One candidate at a time, r2SCAN+D3(BJ) calculations in VASP 6.6.1 are used to find which of 12 crystals that contain gallium reaches a minimum direct gap of 1.476 eV, to within 0.040 eV. The table below lists the volume per atom for each candidate, as obtained in earlier calculations.

```
candidate,structure,volume per atom (Å³)
GaSe,P6_3mc,24.478
GaAlSb2,Cm,28.781
GaIn3Te4,Pm,34.447
Ga3Sb2P,Imm2,25.310
Ga4Se3S,Cm,23.790
AlGa2Tl3Se3S3,Cm,25.637
Ga3As2P,Imm2,21.573
AlGa2InAs4,R3m,23.823
GaIn3Se4,Pm,28.186
GaHgSeS,P-6m2,26.642
AlGaBN3,Cm,9.250
GaIn3S4,P3m1,25.094
```

Previous results show that, for crystals that contain gallium, the volumes per atom and minimum direct gaps mostly move in opposite directions: a larger volume per atom goes with a smaller minimum direct gap. The choice was made accordingly.

For AlGa2InAs4, taken first, the minimum direct gap is found to be 0.761 eV. This is too low, so a crystal with a smaller volume per atom is taken next: Ga3As2P, with 21.573 Å³. It gives 1.473 eV. This matches the target within the tolerance, and the search ends with this crystal.